## Selection of a crystal by elastic constant C44 from crystals of two elements

Which of 16 crystals of two elements had an elastic constant C44 of 86 GPa, to within 2 GPa, was determined by calculating one candidate at a time with RPBE in GPAW. Earlier calculations had already given the mean nearest-neighbour distance of every candidate. These values were as follows.

\begin{tabular}{lr}
\hline
candidate & mean nearest-neighbour distance (Å) \\
\hline
NiSi2 (fluorite) & 2.375 \\
ScRu (CsCl type) & 2.803 \\
InAs (rock salt) & 2.898 \\
HfPt (CsCl type) & 2.906 \\
Si3As4 (P-43m) & 2.444 \\
GeO2 (rutile) & 1.911 \\
GaP (Pa-3) & 2.370 \\
SiGe (P-6m2) & 2.436 \\
ScPt (CsCl type) & 2.881 \\
SiGe (zinc blende) & 2.448 \\
LaP (rock salt) & 3.051 \\
AlP (rock salt) & 2.552 \\
ScGa (CsCl type) & 2.937 \\
TaC (zinc blende) & 2.103 \\
HfRu (CsCl type) & 2.830 \\
SnO2 (rutile) & 2.096 \\
\hline
\end{tabular}

For crystals of two elements, earlier results showed that the elastic constant C44 was mostly lower where the mean nearest-neighbour distance was larger. The search made use of this.

The search started with ScRu, for which the result was 41 GPa.

The value lay below the target. TaC, with a smaller mean nearest-neighbour distance of 2.103 Å, was calculated next and gave 85 GPa.

After two runs, TaC was found to meet the target of 86 GPa, with 85 GPa.